**The elastic constant C33 of crystals that contain carbon and the search for a target value**

This section identifies which of 11 crystals that contain carbon has an elastic constant C33 of 649 GPa, within 20 GPa. We calculated candidates one by one with PBEsol in the unnamed plane-wave code.

Earlier calculations provide the formation energy for all candidates. The table lists them.

```
candidate           formation energy (eV/atom)
NbVBC (R3m)                            -0.5150
LuB2C2 (P4/mbm)                        -0.4406
Hf2TaC2N (P3m1)                        -1.1553
Si4GeC (P3m1)                           0.2932
Ti3NbCN3 (P4mm)                        -1.5241
ZrTaNbVC4 (R3m)                        -0.6607
TaNbVC3 (I4mm)                         -0.5716
Ta2Nb3CN4 (I4/mmm)                     -1.0316
Ta2Nb2CN (P3m1)                        -0.7883
Mn6AlAgC2 (P4/mmm)                     -0.0668
TaNb3C4 (R-3m)                         -0.6494
```

Earlier results for crystals that contain carbon show that those with a higher formation energy mostly have a lower elastic constant C33. We used this to guide the choice.

1. The first calculation, for TaNb3C4, gives 564 GPa.
2. The result falls short of the target. Ta2Nb3CN4, with its lower formation energy of -1.0316 eV/atom, gives 632 GPa.

The result is within the tolerance, so the search ends with this crystal after two runs.